At which biaxial strain in the (001) plane does the density of Sr2HfRuO6 (C2/m) reach 7.004 g/cm³, within 0.020 g/cm³? We answer this with r2SCAN calculations in VASP. Runs are possible only at 0, +1.5, +3 and +4.5 %, so the answer is limited to these settings.

Starting from 0 %, the calculation returns 7.109 g/cm³. So far the result is too high. It is known that stretching a crystal usually lowers its density. This points to +3 % as the next setting, which yields 6.899 g/cm³. A linear estimate from the last two runs puts the target near +1.5 %. We run at +1.5 %, the closest available setting, and obtain 7.008 g/cm³. This is within the tolerance, so the search stops here.